The thickness of a hydrogen-capped film with (111) faces is varied until the band gap of Ge (diamond) equals 0.575 eV to within 0.010 eV. Each run is a calculation with r2SCAN in GPAW. The crystal structures used in these calculations had previously been relaxed with PBEsol. The set of admissible settings is restricted to 9.8, 13.1, 16.4 and 19.7 Å.

The search begins at 13.1 Å, where the result is 0.677 eV. As the value is too high and its dependence on the setting is not yet known, the next run is made at 16.4 Å, with the result 0.611 eV.

The last step went in the right direction but not far enough, so the next run is made further on, at 19.7 Å. It gives 0.570 eV. This result is within the tolerance, and the search ends after three runs.

The table below lists each of the runs described above in the sequence in which they were carried out.

```
thickness (Å),band gap (eV)
13.1,0.677
16.4,0.611
19.7,0.570
```